A crystal with a Debye temperature of 87.3 K, within a tolerance of 6.0 K, is sought among 12 crystals that contain chlorine. Calculations are performed one crystal at a time, with PET-OMat-S in UPET. Values of volume per atom from earlier calculations are given for all candidates in the following table.

| candidate | structure | volume per atom (Å³) |
|---|---|---|
| Cs2Pb2BrCl5 | Cmmm | 38.71 |
| BaHfCCl | R3m | 21.04 |
| Cd4P6ICl | C2 | 24.12 |
| TlCl | rock salt | 34.70 |
| Cs2HfPCl | P-6m2 | 39.93 |
| CsCaCl3 | cubic perovskite | 32.70 |
| Li3AuCl4 | I4/mmm | 19.12 |
| Cd4Bi6ICl | C2 | 37.39 |
| CsGeBr2Cl | Cm | 37.19 |
| CsPbI2Cl | Pmmm | 45.75 |
| CsSnI2Cl | Pmmm | 44.08 |
| Ag2Cl | CdI2 type | 20.04 |

Among crystals that contain chlorine, a larger volume per atom has mostly been found together with a lower Debye temperature in earlier results, and the search is guided accordingly.

The search begins with CsGeBr2Cl, giving 121.0 K. Since the value was above the target, CsSnI2Cl was tried next, with a larger volume per atom of 44.08 Å³. The result was 107.9 K. To bring the value down, the search moved to a larger volume per atom: CsPbI2Cl, with 45.75 Å³, gave 88.0 K. The result lies within the tolerance, and the crystal is taken as the one that was looked for.